Screening crystals of space group Cmcm for a chosen effective hole mass

Among 8 crystals of space group Cmcm, I looked for one with an effective hole mass of 0.4 mₑ (within 0.1 mₑ), calculating the candidates one after another with PBEsol in VASP 6.6.1.

Here are the values of band gap for the candidates, all from earlier calculations:

| candidate | band gap (eV) |
|---|---|
| LaY2TaO7 | 3.571 |
| CsAuSe | 1.607 |
| CsInCl2 | 1.424 |
| RbAuSe | 1.667 |
| KAuSe | 1.741 |
| CsLuCdTe3 | 1.336 |
| MgHgHF3 | 2.790 |
| Lu3NbO7 | 2.687 |

In earlier results for crystals of space group Cmcm, those with a larger band gap have mostly had a larger effective hole mass as well, and this guides the choice here.

Starting with RbAuSe, the calculation gives 0.7 mₑ. Being too high, this calls for a candidate with a band gap that is smaller. CsInCl2, at 1.424 eV, gives 0.6 mₑ. That is too high, so the next candidate should have a band gap that is smaller: CsLuCdTe3, with 1.336 eV. It gives 0.3 mₑ. Since this meets the target value 0.4 mₑ, the search is finished.